This search finds the biaxial strain in the (0001) plane for which GaSe (P6_3mc) reaches an in-plane stress of -3.1 GPa, with a tolerance of 0.3 GPa. Runs use PBE+D3(BJ) in the unnamed code. Calculations can be set up at -2.4, -1.2, +1.2 and +2.4 % and at no other settings.

Starting at +2.4 % gives 2.4 GPa. More stretching needs more tensile stress. As the value is too high, +1.2 % is the next setting to try. It gives 1.3 GPa.

A linear estimate from the last two runs puts the target at about -3.6 %. The run at -2.4 %, the closest setting, gives -3.0 GPa. The target is met within the tolerance, which ends the search.